Picking a crystal by its formation energy: a look at crystals of space group P-3 that contain phosphorus

Out of 9 crystals of space group P-3 that contain phosphorus, which one comes to a formation energy of -0.755 eV/atom, within 0.080 eV/atom? We check the candidates one after another with PBE in VASP.

Here is the known mean atomic mass for each candidate:

```
candidate,mean atomic mass (u)
Ho2Co6Rh6P7,72.3
Nd2Mn12P7,55.5
CaLi2MgP2O8,19.2
La2Ni12P7,57.1
SrLi2MgP2O8,22.6
BaLi2MgP2O8,26.1
BaNa2MgP2O8,28.4
Y2Fe12P7,50.7
Li2MgPbP2O8,31.1
```

Earlier results for crystals of space group P-3 that contain phosphorus offer a useful guide: those with a higher mean atomic mass mostly have a higher formation energy as well.

Our first calculation, for Li2MgPbP2O8, gives -2.337 eV/atom.

The result is below the target, so we turn to a crystal with a higher mean atomic mass, namely Nd2Mn12P7 (55.5 u), which gives -0.613 eV/atom.

The last two results, joined by a straight line, reach the target at a mean atomic mass of about 53.5 u. Among the remaining crystals, Y2Fe12P7 is nearest with 50.7 u, giving -0.692 eV/atom.

So this is the crystal we set out to find, and it took three runs to get there.